Which of the crystals that contain iron reaches the wanted maximum atomic spin moment

This section follows a search through 10 crystals that contain iron for a maximum atomic spin moment of 4.13 μB, with a tolerance of 0.05 μB, where each candidate was calculated in turn with r2SCAN in VASP 6.6.1.

Earlier calculations give the mean nearest-neighbour distance of every candidate, and these values are collected in the following table.

| candidate | structure | mean nearest-neighbour distance (Å) |
|---|---|---|
| Fe2Se3O9 | P6_3/m | 1.7370 |
| FeCo | WC type | 2.4790 |
| AlGaFe4O8 | F-43m | 1.8923 |
| Sr2TaFeO6 | P4/mmm | 2.1084 |
| AlFe2Co4Ge | P4/nmm | 2.4476 |
| Fe3SO6 | R3 | 1.7543 |
| Ba2FePbO6 | Fm-3m | 2.1538 |
| Fe3Co2Ni6Pt | Pm | 2.4636 |
| FeNi2Ir3Si3 | P3m1 | 2.3305 |
| KLaTaFeO6 | F-43m | 2.1429 |

The choice of candidates was guided by a trend seen earlier for crystals that contain iron: where the mean nearest-neighbour distance is larger, the maximum atomic spin moment is mostly smaller.

Sr2TaFeO6 is taken first, and its maximum atomic spin moment comes to 4.00 μB.

Being too low, the result leads to Fe3SO6, a candidate with a smaller mean nearest-neighbour distance of 1.7543 Å. Its calculation gives 3.83 μB.

The value for Fe3SO6 runs counter to the rule of thumb and moves away from the target, so the mean nearest-neighbour distance alone does not settle the matter, and the search continues. As the result falls short of the target, Fe2Se3O9, with a smaller mean nearest-neighbour distance of 1.7370 Å, is calculated next and gives 4.12 μB.

This crystal meets the target within the tolerance and ends the search.